Selection of crystals that contain lanthanum by bulk modulus

To find which of 13 crystals that contain lanthanum came to a bulk modulus of 146.78 GPa, within 7.00 GPa, candidates were calculated singly in MACE 0.3.16 with MACE-MPA-0+D3(BJ).

The mean nearest-neighbour distance of each candidate, known from earlier calculations, was as follows.

| candidate | structure | mean nearest-neighbour distance (Å) |
|---|---|---|
| LaSc2RuO6 | R3 | 2.0730 |
| LaLuS3 | P2_1/m | 2.7208 |
| LaMg2TaO6 | R-3 | 2.0506 |
| LaTi2AgO6 | P4/mmm | 2.0942 |
| LaTaGe2O8 | I-4m2 | 1.8498 |
| LaGaO3 | cubic perovskite | 2.1049 |
| La4C4SO3 | Cm | 2.0236 |
| NaLaAu4O8 | I-4 | 2.0996 |
| LaYSc2O6 | P-3m1 | 2.1136 |
| K2LaLuTe4 | C2/m | 3.1671 |
| KLaAu4O8 | I-4 | 2.1076 |
| LaSc2GaO6 | R3 | 2.0528 |
| CsLaTe2 | R-3m | 3.3792 |

Among crystals that contain lanthanum, a larger mean nearest-neighbour distance had mostly gone with a lower bulk modulus in earlier results. The choice was guided by this.

For the first candidate, CsLaTe2, the result was 27.01 GPa. The result was too low, so a crystal with a smaller mean nearest-neighbour distance was taken next: LaYSc2O6, whose mean nearest-neighbour distance is 2.1136 Å. It gave 146.30 GPa. The crystal therefore met the requirement, and the search stopped here.